The task is to find which of 11 crystals that contain gallium has a band gap of 0.287 eV, within 0.030 eV. The band gap is calculated for one candidate at a time with PBE in VASP 6.6.1. Earlier calculations give the volume per atom of each candidate, listed in the table below.

| candidate | volume per atom (Å³) |
|---|---|
| GaIn3Te4 (I422) | 32.36 |
| YSc2GaN4 (P4/mmm) | 12.13 |
| BaNaGaIn2P4 (P-42m) | 28.62 |
| Ga3InN4 (Cm) | 12.80 |
| Al3GaSe6 (R3) | 21.36 |
| Mg2Ga2O5 (P2_1/m) | 12.32 |
| Ca2GaAuO4 (P4/mmm) | 13.74 |
| Ga2InAs2P (Imm2) | 24.54 |
| GaIn3As2P2 (P-4m2) | 26.50 |
| Ga2InBi3 (I-4m2) | 35.73 |
| Sc2AlGa3N6 (P2/m) | 10.22 |

For crystals that contain gallium, earlier results suggest that the band gap is mostly smaller when the volume per atom is larger. The choice of candidates follows this trend.

Our first calculation, for Ca2GaAuO4, gives a band gap of 0.000 eV. That is too low, so the next candidate has a smaller volume per atom: YSc2GaN4, with 12.13 Å³. It gives 0.298 eV. Its result is within the tolerance, so the search stops here with this crystal as the answer.